Which pressure brings the lattice parameter c of InAg5Sn2 (Pmm2) to 5.3053 Å, give or take 0.0050 Å? The calculations below, done with PBE in GPAW, settle it. As for the grid, it covers 0, 1, 2 and 4 GPa and nothing in between, since no other settings could be run.

A first run at 2 GPa yields 5.2542 Å.

Here the physics helps: pressure usually shortens the lattice parameters. With the current value too low, the search moves to 0 GPa, giving 5.3086 Å.

That matches 5.3053 Å within tolerance, so the search is done.

Exactly 5.3053 Å would fall at about 0.12 GPa, interpolated between the runs.